## Adjusting pressure to reach a specified change in volume per atom in NiPtSi (half-Heusler)

At which pressure does the change in volume per atom of NiPtSi (half-Heusler) reach −8.96 %, within 0.30 %? Calculations with PBE in the unnamed code are used to find it. Calculations are limited to 5, 10, 15 and 20 GPa.

A first calculation at 5 GPa yields −2.68 %.

Too high at the extreme setting, so the next run moves inward. At 15 GPa the result is −7.04 %.

A linear estimate from the last two runs puts the target near 19.4 GPa. The next run is at 20 GPa, the closest setting available, and gives −8.86 %.

20 GPa is the answer, with a result of −8.86 %.

All runs described above are listed below in the order in which they were made.

| pressure (GPa) | change in volume (%) |
|---|---|
| 5 | −2.68 |
| 15 | −7.04 |
| 20 | −8.86 |